## Finding the biaxial strain in the (0001) plane that gives MoN (NiAs type) a chosen Fermi velocity

At what biaxial strain in the (0001) plane does the Fermi velocity of MoN (NiAs type) reach 6.84 ×10⁵ m/s, within 0.01 ×10⁵ m/s? Calculations with LDA in PySCF answer this. All crystal structures had been relaxed with PBEsol before these calculations. The choice of setting is limited to 0, +0.75, +1.5 and +2.25 %.

Start at 0 %. This gives 7.14 ×10⁵ m/s. The result is too high, and the first run sat at the edge of the range. So only one direction is left. Running +1.5 % gives 6.97 ×10⁵ m/s. A linear estimate from the last two points gives about +2.65 %. We run the closest available setting, +2.25 %, and get 6.84 ×10⁵ m/s. The target is 6.84 ×10⁵ m/s, and this result lies within the tolerance. We stop here.